Target: mean nearest-neighbour distance of In2Ge2O7 (C2/m) equal to 1.8193 Å (tolerance 0.0006 Å). Varied: biaxial strain in the (010) plane. Method: PET-MAD-S 1.6, UPET 0.3.1. The data set contains runs at 0, +1.2, +2.4 and +3.6 % and at no other settings.

The first run, at +3.6 %, gives 1.8276 Å. The current value is too high. Since stretching a crystal usually moves its atoms apart, the next setting is +1.2 %, which gives 1.8190 Å. That lies within the tolerance, so no further runs are made. Interpolation between runs places exactly 1.8193 Å at about +1.28 %.